Exercise: which of 10 crystals that contain carbon has a maximum zone-centre phonon frequency without LO shift of 635 cm⁻¹, within 7 cm⁻¹? The maximum zone-centre phonon frequency without LO shift is calculated with AM05 in SIESTA, one candidate at a time. From earlier calculations, the candidates have the following values of mean nearest-neighbour distance.

```
candidate,structure,mean nearest-neighbour distance (Å)
TaC,rock salt,2.217
Nb2C,CdI2 type,2.181
Ga2CS,R3m,2.071
TaNbC2,P4/mmm,2.219
Ta2C,CdI2 type,2.175
Li2Se3C,P6_3/mcm,2.180
TaMoC2,P4/mmm,2.193
WSiC2,P6_3mc,1.932
WC,WC type,2.192
TiSiC2,P6_3mc,1.936
```

Earlier results for crystals that contain carbon show mean nearest-neighbour distance and maximum zone-centre phonon frequency without LO shift mostly moving in opposite directions: a larger mean nearest-neighbour distance, a lower maximum zone-centre phonon frequency without LO shift. The next candidate is chosen accordingly.

We start with TaMoC2: 615 cm⁻¹. To bring the value up, we choose a smaller mean nearest-neighbour distance. Ta2C has 2.175 Å and gives 673 cm⁻¹. Linear estimate from the last two results: a mean nearest-neighbour distance of about 2.187 Å. The closest remaining candidate is WC, at 2.192 Å. It gives 631 cm⁻¹. This is the one looked for. It agrees with 635 cm⁻¹ within the tolerance.